Using LDA in CP2K, the formation energy is calculated for one candidate after another, in order to find which of 14 crystals that contain zinc reaches -1.829 eV/atom within 0.050 eV/atom.

For each candidate, the mean nearest-neighbour distance has already been calculated. The values are as follows.

| candidate | structure | mean nearest-neighbour distance (Å) |
|---|---|---|
| Zn4SnTe4Se | R3m | 2.66 |
| Mg3ZnSe2S2 | C2 | 2.40 |
| ZnTeCl | Pmma | 2.35 |
| Zn3CdSeS3 | P3m1 | 2.34 |
| Zn6Te2Se3S | P3m1 | 2.42 |
| ZnGa2Se4 | I-4 | 2.41 |
| Zn3GeO4 | R3m | 1.95 |
| ZnCd2Br4F2 | I4/mmm | 2.30 |
| Zn2AlAgO4 | I-42m | 1.87 |
| ZnSe2 | P6_3/mmc | 2.56 |
| Zn2HgTe3 | I2_12_12_1 | 2.68 |
| Zn2IBr3 | P-6m2 | 2.54 |
| Zn3Hg2SeS4 | Imm2 | 2.37 |
| ZnSn3O4 | P4mm | 2.12 |

Earlier results for crystals that contain zinc show that those with a larger mean nearest-neighbour distance mostly have a higher formation energy. This guides the choice of candidates.

1. The first crystal calculated is ZnCd2Br4F2, with a result of -1.324 eV/atom.
2. Since the value is too high, a candidate with a smaller mean nearest-neighbour distance is chosen, namely ZnSn3O4 (2.12 Å). The calculation gives -1.315 eV/atom.
3. The value for ZnSn3O4 departs from the target, contrary to expectation from the mean nearest-neighbour distance. Other factors evidently play a part. The search proceeds. Since the value is too high, a candidate with a smaller mean nearest-neighbour distance is chosen, namely Zn2AlAgO4 (1.87 Å). The calculation gives -1.822 eV/atom.

This lies within the tolerance, and the crystal is accordingly the one sought.